The Fermi velocity of VN (NiAs type) is to reach 2.92 ×10⁵ m/s within 0.04 ×10⁵ m/s. The biaxial strain in the (0001) plane needed is found by calculations with rSCAN in Quantum ESPRESSO. Structures were relaxed beforehand with r2SCAN. Of all settings, only -3, -2, -1 and 0 % can be used for runs.

Run 1 at 0 %: 2.66 ×10⁵ m/s. -1 % is tried next, as the first run, made at the outermost setting, came out too low and left settings on one side only. Result: 2.81 ×10⁵ m/s. A straight line through the last two results points to about -1.7 %. The nearest setting, -2 %, gives 3.01 ×10⁵ m/s. Search ended without a match. Results for the adjacent settings -2 % and -1 % enclose 2.92 ×10⁵ m/s but are outside tolerance. -2 % comes closest with 3.01 ×10⁵ m/s, and a straight line between the two crosses the target near -1.6 %.